The task: find the strain along [0001] under uniaxial stress at which Mg2ZnO3 (P-3m1) has a density of 4.786 g/cm³, give or take 0.004 g/cm³. Each trial is a PBEsol calculation run in VASP. The available settings are limited to -3, -2, -1 and 0 %.

At 0 %, the first calculation gives 4.733 g/cm³.
With the result too low, we use a piece of physics: stretching a crystal usually lowers its density. That puts the next setting at -2 %, and the calculation gives 4.787 g/cm³.
That is close enough. The setting -2 % gives 4.787 g/cm³, and the target of 4.786 g/cm³ is met after two runs.
If we interpolate between the runs, the value 4.786 g/cm³ itself lies at about -1.96 %.